The entropy at 298 K of elemental crystals and the search for a prescribed value

The following question is considered: which of 17 elemental crystals has an entropy at 298 K of 38.1 J/(K·mol of atoms), within 0.9 J/(K·mol of atoms)? The entropy at 298 K is obtained with PET-OMAD-S in UPET, one candidate after another.

The volume per atom of each candidate is known from earlier calculations and is listed in the table below.

```json
[
  {"candidate": "Ir", "structure": "R-3m", "volume per atom (Å³)": 14.0},
  {"candidate": "Pt", "structure": "fcc", "volume per atom (Å³)": 15.0},
  {"candidate": "Os", "structure": "hcp", "volume per atom (Å³)": 13.9},
  {"candidate": "Ir", "structure": "fcc", "volume per atom (Å³)": 14.0},
  {"candidate": "Cu", "structure": "P6_3/mmc", "volume per atom (Å³)": 11.3},
  {"candidate": "Si", "structure": "I4_1/amd", "volume per atom (Å³)": 15.0},
  {"candidate": "Nb", "structure": "Fd-3m", "volume per atom (Å³)": 18.2},
  {"candidate": "Re", "structure": "fcc", "volume per atom (Å³)": 14.6},
  {"candidate": "Ag", "structure": "hcp", "volume per atom (Å³)": 16.6},
  {"candidate": "Fe", "structure": "fcc", "volume per atom (Å³)": 9.9},
  {"candidate": "Sr", "structure": "fcc", "volume per atom (Å³)": 52.0},
  {"candidate": "Ru", "structure": "fcc", "volume per atom (Å³)": 13.4},
  {"candidate": "Te", "structure": "P3_121", "volume per atom (Å³)": 31.8},
  {"candidate": "Ti", "structure": "hcp", "volume per atom (Å³)": 16.7},
  {"candidate": "Pd", "structure": "P6_3/mmc", "volume per atom (Å³)": 14.6},
  {"candidate": "Y", "structure": "hcp", "volume per atom (Å³)": 31.3},
  {"candidate": "Hf", "structure": "hcp", "volume per atom (Å³)": 21.7}
]
```

The choice is guided by a trend seen in earlier results for elemental crystals: among them, a larger volume per atom mostly goes with a higher entropy at 298 K.

1. As the first candidate, Pd is taken. Its entropy at 298 K comes out as 36.0 J/(K·mol of atoms).
2. To raise the result, a crystal with a larger volume per atom is required, and Ti, with 16.7 Å³, is selected. It gives 30.2 J/(K·mol of atoms).
3. The calculation for Ti leads away from the target, contrary to the rule of thumb. Other factors besides the volume per atom must be involved, and the search is resumed. A crystal with a larger volume per atom is needed because the last value is too low. The choice falls on Y (volume per atom 31.3 Å³), which gives 44.9 J/(K·mol of atoms).
4. A straight line through the last two results places the target at a volume per atom of about 24.5 Å³. Of the candidates left, Hf comes nearest, with 21.7 Å³, and it gives 45.8 J/(K·mol of atoms).
5. The result obtained for Hf does not follow the expected trend and moves away from the target. Hence the volume per atom is not all that counts, and additional candidates are calculated. A crystal with a smaller volume per atom is needed because the last value is too high. The choice falls on Nb (volume per atom 18.2 Å³), which gives 37.9 J/(K·mol of atoms).

Since this value lies within the tolerance, the crystal is identified as the one that was sought, five runs having been made in all.